Dependence of the strain normal to the plane of AlCuPt2 (P4/mmm) on biaxial strain in the (100) plane

The biaxial strain in the (100) plane at which AlCuPt2 (P4/mmm) attains a strain normal to the plane of −0.7 %, within 0.1 %, is sought through calculations with EAM in LAMMPS. The runs are restricted to -1, -0.5, +0.5 and +1 %.

Run one, at +1 %, gives −1.4 %.

With the current value too low, the search moves to +0.5 %, because a crystal that is stretched in a plane usually gets thinner across it. This setting gives −0.7 %. As this lies within the tolerance, no further runs are needed. The search took two runs.